The question is which of 8 crystals of space group I-4 has a density of 4.092 g/cm³, within 0.080 g/cm³. The density is calculated with PET-OMAD-S in UPET 0.3.1, one candidate after the other.

The table lists the mean atomic mass of each candidate. These values are already known.

| candidate | mean atomic mass (u) |
|---|---|
| GaAgSiSe4 | 75 |
| AlIn4P5 | 64 |
| LiGaSiSe4 | 60 |
| ZnCuAgSnTe4 | 108 |
| ZnIn2Te4 | 115 |
| CdSO4 | 35 |
| AlPSe4 | 62 |
| HfHg2Se4 | 128 |

The search relies on a rule for crystals of space group I-4. From earlier results, those with a higher mean atomic mass mostly show a higher density.

First we calculate ZnCuAgSnTe4. The density is 6.054 g/cm³. The result is above the target. Next is AlIn4P5, whose mean atomic mass is lower, at 64 u. It gives 4.384 g/cm³. A straight line through the last two results puts the target at a mean atomic mass of about 56 u. Among those left, LiGaSiSe4 comes nearest (60 u). It gives 4.133 g/cm³. This is the one that was looked for. The search stops after three runs.